The task is to find the biaxial strain in the (010) plane at which the band gap of ZrTiO4 (Pc) reaches 2.707 eV, to within 0.010 eV. Calculations with PBEsol in SIESTA 5.4.2 are used to answer it. Relaxed structures from LDA served as the starting point for these calculations. Calculations can only be run at the following settings: -3.6, -2.4, -1.2 and 0 %.

At 0 % the result is 2.944 eV. Because the first setting was at the edge of the range and its value was too high, the remaining settings all lie in one direction. -1.2 % follows and returns 2.923 eV. Still short of the target, though moving towards it. At -2.4 %, further on, the result is 2.867 eV. That was in the right direction but short of the target. Going further, to -3.6 %, gives 2.702 eV. The result is within tolerance of the target of 2.707 eV, and the search closes here.